The share of As replaced by P is adjusted until the longitudinal speed of sound of TaAs (I4_1md) lies within 0.04 km/s of 5.58 km/s. Each run uses PET-OMat-S as implemented in UPET 0.3.1. Each calculation must use one of the settings 0, 25, 50, 75 and 100 %. Settings outside this list are not available.

The initial setting is 0 %. It gives 5.00 km/s. The first run was made at an extreme setting. Its result was too low. This left only the settings on one side as candidates. The next choice was 25 %, which gave 5.15 km/s.

A linear estimate puts the target at roughly 97 %. The nearest setting, 100 %, gives 5.72 km/s. The last two runs suggest, by a linear estimate, a setting of about 82 %. The closest available one is 75 %. It gives 5.55 km/s. The target was 5.58 km/s, and this result lies within the tolerance. The search therefore ends.